# GaAlN2 (P-4m2): finding the pressure that gives a target band gap

To find the pressure at which GaAlN2 (P-4m2) has a band gap of 3.07 eV, within 0.02 eV, a series of PBEsol calculations was run in VASP 6.6.1. Runs can be performed at 0, 4, 8, 12 and 16 GPa, and at no settings in between.

At 16 GPa, the first calculation gives a value of 3.23 eV.

The opening run sat at one end of the available settings, and the value it produced was too high. The remaining candidates all lie on one side, so 8 GPa comes next. Its result is 3.08 eV. This meets the target of 3.07 eV within the tolerance, so the search stops after two runs.